So, for AlIn2Sb2As (Imm2): which pressure brings its lattice parameter c to 6.08 Å, to within 0.01 Å? We'll work it out with r2SCAN, using GPAW 26.7.0. Keep in mind that the choices are 0, 1.5, 3 and 4.5 GPa. We can't do a run at any other setting.

At 0 GPa, the result is 6.24 Å. The value so far is too high, and we know that pressure usually shortens the lattice parameters. That points us to 1.5 GPa, which gives 6.18 Å. A straight line through the last two runs hits the target at about 4.0 GPa. The nearest setting we can use is 4.5 GPa, which gives 6.08 Å. This result meets the target within the tolerance, and with three runs made, we're finished.